The in-plane stress of Ba2LaCu3O7 (Pmmm) depends on the biaxial strain in the (001) plane. Using PBEsol in VASP, we search for the setting that brings it to −2.04 GPa, within 0.40 GPa. The setup permits calculations at -1.6, -0.8, +0.8 and +1.6 %, and no other values can be chosen.

The first run, at +0.8 %, gives 2.12 GPa. It is known that more stretching needs more tensile stress. With the present value too high, the search therefore continues with −1.6 %, and the result is −4.68 GPa. A linear estimate from the last two runs places the target near −0.67 %. We therefore run at −0.8 %, the closest setting available, and obtain −2.26 GPa. The result falls within the tolerance, and the search stops after three runs.

A complete list of the runs, given in the order in which they were performed, appears in the table below.

```
strain (%)  in-plane stress (GPa)
0.8                          2.12
−1.6                        −4.68
−0.8                        −2.26
```